### Tuning the transverse strain of Sr2TaAlO6 (P4/mmm) by strain along [100] under uniaxial stress

I sought the strain along [100] under uniaxial stress at which the transverse strain of Sr2TaAlO6 (P4/mmm) comes to 0.13 % with a tolerance of 0.02 %, running PET-MAD-S 1.6 calculations in UPET at several settings. The available data are limited to the settings -1, -0.5, +0.5 and +1 %.

At +0.5 %, the starting point, the result is -0.11 %. It is known that a crystal that is stretched in one direction usually shrinks across it. With the current value too low, this points me towards -1 %, where the result is 0.23 %.

On a linear estimate from the last two runs, the target lies at about -0.56 %. The next run was therefore at -0.5 %, which is as close as the settings allow, and it gives 0.12 %. This meets the target of 0.13 %: at -0.5 %, the value is 0.12 %. The search took three runs.